**Tuning the maximum zone-centre phonon frequency without LO shift of SiGeSn2 (P-4m2) by pressure**

To find the pressure at which SiGeSn2 (P-4m2) had a maximum zone-centre phonon frequency without LO shift of 352 cm⁻¹, within 2 cm⁻¹, a series of GFN1-xTB calculations was run in tblite. Only the settings 0, 1.5, 3, 4.5 and 6 GPa were available for the runs.

At 0 GPa, the first run gave 339 cm⁻¹. At the outermost setting the value was too low. This left the settings on one side only, and of these 3 GPa was taken next. It gave 364 cm⁻¹. A straight line through the last two runs reached the target at about 1.6 GPa. The nearest available setting was 1.5 GPa, which gave 351 cm⁻¹. This met the target within the tolerance, which concluded the search.